Among 11 crystals with the half-Heusler structure, one with a lattice parameter a of 6.61 Å ± 0.03 Å is sought. Each candidate is calculated in turn, using r2SCAN in GPAW 26.7.0. For each candidate the mean atomic mass is known in advance:

| candidate | mean atomic mass (u) |
|---|---|
| NaZnP | 40 |
| NbFeSb | 90 |
| CoWSi | 90 |
| TiCoAs | 61 |
| PdMoSi | 77 |
| LuAuSn | 164 |
| ZnHF | 28 |
| HfPtSi | 134 |
| YPtP | 105 |
| NiPdSi | 64 |
| LiCdAs | 65 |

For crystals with the half-Heusler structure, earlier results indicate that mean atomic masses and lattice parameters a mostly rise together. Candidates are chosen accordingly.

1. Starting with YPtP, the calculation gives 6.28 Å.
2. That is too low. Next comes a crystal with a higher mean atomic mass: HfPtSi, at 134 u. It gives 6.08 Å.
3. For HfPtSi the result moved the wrong way. This shows that mean atomic mass alone does not determine the outcome. The search continues. Since the result lies below the target, we turn to a crystal with a higher mean atomic mass, namely LuAuSn (164 u), which yields 6.61 Å.

LuAuSn meets the target of 6.61 Å with 6.61 Å, after three runs.